## Finding the biaxial strain in the (111) plane for a target density in ZrPdSn (half-Heusler)

We look for the biaxial strain in the (111) plane at which ZrPdSn (half-Heusler) has a density of 8.489 g/cm³. A deviation of up to 0.020 g/cm³ is accepted. The calculations use PBEsol in VASP 6.6.1. The available settings are limited to -1.5, -0.75, 0, +0.75 and +1.5 %.

We begin with a run at 0 %. This gives 8.365 g/cm³. The current value is too low. From physics, stretching a crystal usually lowers its density. The search therefore moves to -1.5 %. This run gives 8.519 g/cm³. Between -1.5 % and 0 % the value crosses the target. The next setting, -0.75 %, lies in that range. It yields 8.442 g/cm³. Between -1.5 % and -0.75 % the result passes the target of 8.489 g/cm³. Neither of these neighbouring settings lands within the tolerance. There is no further setting between them. The closest is -1.5 %, giving 8.519 g/cm³. Linear interpolation places the target at about -1.21 %.